# Finding a crystal with a chosen effective electron mass among crystals of three elements

Which of 13 crystals of three elements has an effective electron mass of 0.09 mₑ, within 0.02 mₑ? To find out, I calculated the effective electron mass for one candidate at a time. I used PBE in GPAW.

For each candidate, the minimum direct gap is already known from earlier work. The table shows these values.

| candidate | structure | minimum direct gap (eV) |
|---|---|---|
| CaMgH4 | P2_1/m | 3.1 |
| NaGeI3 | P2_1/m | 2.4 |
| RbGeI3 | P2_1/m | 2.6 |
| Al4GaSb5 | Cm | 0.9 |
| K5NaSe3 | P-62m | 1.2 |
| K2SiF6 | Fm-3m | 7.2 |
| Na3AsS4 | P-42_1c | 1.5 |
| Mg5Zn2O7 | C2/m | 2.8 |
| Cs3ICl2 | P-6m2 | 3.7 |
| ZnIn2Se4 | I-4 | 1.0 |
| Zn3CdSe4 | Amm2 | 0.8 |
| Al8AsP7 | R3 | 0.9 |
| Na3ICl2 | P-3m1 | 3.0 |

Among crystals of three elements, a larger minimum direct gap mostly goes with a larger effective electron mass. This is known from earlier results. It helps us choose the next candidate.

For the first run, I chose K5NaSe3. Its calculated effective electron mass is 0.27 mₑ. Since the value is too high, the search moves to a smaller minimum direct gap. The next candidate is Zn3CdSe4, with 0.8 eV. It gives 0.08 mₑ. The result lies within the tolerance. This crystal is the answer, found after two runs.